Which biaxial strain in the (010) plane brings the density of Si5GeN8 (Pm) to 3.554 g/cm³? We accept results within 0.020 g/cm³. Each run is done with UPET at the PET-MAD-S 1.6 level. Runs are only possible at -1.5, 0, +1.5 and +3 %.

The search begins at 0 %, with a result of 3.606 g/cm³.

So far the result is too high. From physics, stretching a crystal usually lowers its density. The next setting is chosen on the side this points to. +1.5 % gives 3.521 g/cm³. None of the available settings hits the target of 3.554 g/cm³. It sits between the results for the adjacent settings 0 % and +1.5 %. Both are outside the tolerance. Of the two, +1.5 % is closer, with 3.521 g/cm³. Linear interpolation reaches the target at about +0.9 %.